## Selecting from films with (11-20) faces that contain selenium by ionisation energy

The target is an ionisation energy of 6.43 eV, with a tolerance of 0.07 eV. We compute candidates from 10 films with (11-20) faces that contain selenium one after the other, using HSE03 in VASP. We take the crystal structures as relaxed with PBE and do not relax them again.

The following table gives the band gap of the candidates, as obtained in earlier calculations.

```
candidate        crystal structure                    film  band gap (eV)
Be3Se2O(11-20)                   –  11 Å, O at the surface          3.939
Cd2SeS(11-20)                    –  8 Å, Se at the surface          2.512
Pb2SeS(11-20)                 R-3m                   8.6 Å          1.742
Be3Se2S(11-20)                   –  11 Å, S at the surface          3.833
ZnCdTeSe(11-20)               P3m1                   8.7 Å          2.124
Sn2TeSe(11-20)                R-3m                   8.8 Å          0.982
SnPbSeS(11-20)                 R3m                   4.3 Å          1.790
SnPbSe2(11-20)                R-3m                   8.7 Å          1.241
BeSe(11-20)               wurtzite                  14.6 Å          3.797
CdHgTeSe(11-20)                  –  9 Å, Te at the surface          1.719
```

Earlier results indicate that, among films with (11-20) faces that contain selenium, the ionisation energy is mostly higher when the band gap is larger. We let this guide the search.

1. Candidate one is Pb2SeS(11-20), which yields 5.08 eV.
2. Since the result is too low, we go to a larger band gap: Be3Se2S(11-20), at 3.833 eV, gives 6.52 eV.
3. A straight line through the two latest results points to a band gap near 3.702 eV. Of the candidates left, BeSe(11-20) (3.797 eV) fits best. It gives 6.42 eV.

This crystal matches the target of 6.43 eV, and the search stops after three runs.